Goal: find one of 12 films that contain aluminium with a band gap of 1.0 eV, within 0.1 eV. Candidates are calculated one by one with PBEsol in the unnamed plane-wave code.

Below is the mean nearest-neighbour distance for each candidate. These values come from earlier calculations.

| candidate | crystal structure | film | mean nearest-neighbour distance (Å) |
|---|---|---|---|
| Ti4Al3(0001) | – | 11 Å, Al at the surface | 2.713 |
| AlGaAsP(010) | Cm | 5.9 Å | 2.366 |
| Al2In2PN3(010) | Cm | 7.0 Å | 1.962 |
| ScAl2InO6(010) | P2_1/c | 5.1 Å | 1.788 |
| Sc2AlInN4(010) | Cm | 7.8 Å | 2.049 |
| GaAlAs2(11-20) | P3m1 | 8.0 Å | 2.423 |
| NbAl3(100) | I4/mmm | 5.8 Å | 2.693 |
| AlGa4As3P2(100) | I-4m2 | 7.9 Å | 2.378 |
| AlGa3PN3(010) | Cm | 5.0 Å | 1.930 |
| AlCuO2(10-10) | P6_3/mmc | 9.9 Å | 1.848 |
| Al2O3(11-20) | R3m | 7.5 Å | 1.794 |
| SrAlGaS4(100) | P4/nbm | 11.0 Å | 2.377 |

Earlier results for films that contain aluminium show that those with a larger mean nearest-neighbour distance mostly have a smaller band gap. This guides the choice.

1. The first candidate is AlGa3PN3(010). Its band gap comes out as 1.3 eV.
2. The result is above the target. Next is Sc2AlInN4(010), whose mean nearest-neighbour distance is larger, at 2.049 Å. It gives 0.5 eV.
3. A linear estimate from the last two results gives a mean nearest-neighbour distance of about 1.975 Å. The closest remaining candidate is Al2In2PN3(010), at 1.962 Å. The result is 1.1 eV.

This is the one that was looked for. The search stops after three runs.